The goal is a minimum direct gap of 1.882 eV for ZrS2 (R-3m), within 0.007 eV. The setting varied is the biaxial strain in the (0001) plane. Calculations use r2SCAN in VASP. r2SCAN+D3(BJ) was used for an earlier relaxation of the crystal structures. Calculations are restricted to the settings -1, -0.5, 0, +0.5 and +1 %.

The first run is at 0 %. It gives 1.806 eV.

The target is higher than this result. A second point is needed to find the direction. At +0.5 %, the value is 1.768 eV.

A straight line through the last two runs reaches the target at about -1.00 %. The nearest available setting is -1 %. The run at -1 % gives 1.881 eV.

The target of 1.882 eV is reached within the tolerance. The search stops after three runs.